Among 14 films that contain silicon, the one sought has a work function of 3.91 eV, allowing 0.06 eV. Its work function is obtained candidate by candidate with PBEsol in VASP. From earlier calculations, the mean nearest-neighbour distance of every candidate is already known:

| candidate | crystal structure | film | mean nearest-neighbour distance (Å) |
|---|---|---|---|
| ZrTaIr2Si2(100) | Pmn2_1 | 3.9 Å | 2.48 |
| PdPtSiGe(100) | Pmn2_1 | 7.2 Å | 2.40 |
| Ti2SiGe(010) | P-6m2 | 5.2 Å | 2.51 |
| HfPtSi2(010) | Pmc2_1 | 6.8 Å | 2.50 |
| Lu2Al2SiGe(100) | Imm2 | 4.0 Å | 2.61 |
| Ta2W3Si10(110) | – | 11 Å, Ta at the surface | 2.58 |
| VWSi3Ge(010) | Amm2 | 6.8 Å | 2.52 |
| CoIrSi4(11-20) | R-3m | 7.7 Å | 2.30 |
| Si3GeC6(001) | – | 8 Å, Ge at the surface | 1.66 |
| PtSi(100) | Pnma | 5.6 Å | 2.37 |
| ZrTiSi2(100) | – | 7 Å, Ti at the surface | 2.49 |
| LiZrSiAs(100) | P4/nmm | 7.3 Å | 2.51 |
| LaSi(001) | Pnma | 6.0 Å | 2.70 |
| WMoSi2Ge2(010) | – | 8 Å, Ge at the surface | 2.60 |

In earlier results for films that contain silicon, crystals whose mean nearest-neighbour distance is larger mostly had a smaller work function. The search follows this rule within the family.

1. A first calculation, for Si3GeC6(001), yields 4.78 eV.
2. With the result too high, PtSi(100) is chosen for its larger mean nearest-neighbour distance of 2.37 Å. It returns 5.20 eV.
3. The rule of thumb fails for PtSi(100), whose result moved away from the target. The search continues with this in mind, as mean nearest-neighbour distance is not all that matters. Since the result exceeds the target, LaSi(001) follows, its mean nearest-neighbour distance being larger at 2.70 Å. The result is 2.96 eV.
4. From a linear estimate the target lies near a mean nearest-neighbour distance of 2.56 Å. Among the candidates left, Ta2W3Si10(110) at 2.58 Å is closest. It returns 3.87 eV.

That value meets the target of 3.91 eV, so this crystal is the one looked for.